# Adjusting share of Se replaced by Bi to reach a target lattice parameter b in TiSe5 (Cmcm)

The question is: what share of Se replaced by Bi brings the lattice parameter b of TiSe5 (Cmcm) to 13.570 Å, to within 0.010 Å? The calculations use rVV10 in the unnamed plane-wave code. For this question, the set of allowed settings is fixed: 0, 3.33, 5 and 10 %.

Starting at 3.33 %, the calculation gives 13.510 Å. This is too low. One run does not show which direction to go, so a second run is made at 5 %. It gives 13.574 Å. This lies within the tolerance around the target, and the search is complete after two runs.